We sought the biaxial strain in the (010) plane at which the volume per atom of TiTa3Mo4 (Cmm2) reaches 16.889 Å³ within 0.010 Å³, using PET-OMat-S calculations in UPET 0.3.1. Calculations are available only at the following settings: -0.5, 0, +0.5 and +1 %.

An initial calculation at 0 % yields 16.759 Å³.

Because stretching a crystal usually gives it more volume, a value that is too low indicates on which side the target lies. The next run was therefore made at +1 % and yielded 16.895 Å³. The tolerance is thus satisfied, and the search terminates after two runs.